**Search over pressure for a prescribed minimum direct gap of AlInCu2O4 (P-3m1)**

Objective: find the pressure at which the minimum direct gap of AlInCu2O4 (P-3m1) reaches 1.239 eV within 0.006 eV. Each run is a PBE calculation in GPAW 26.7.0. Runs are available only at the following settings: 0, 1.5, 3 and 4.5 GPa.

The first run is made at 1.5 GPa and gives 1.252 eV. The value is too high, and the direction of change is not yet known. A second run at 4.5 GPa gives 1.306 eV. The value moved away from the target, so the setting is changed to the other side, 0 GPa. Result: 1.222 eV. No available setting meets the tolerance. The target of 1.239 eV falls between the results for 0 GPa and 1.5 GPa, which are adjacent settings. Closest result: 1.252 eV, with 1.5 GPa. A straight line between the two results gives the target at approximately 0.9 GPa.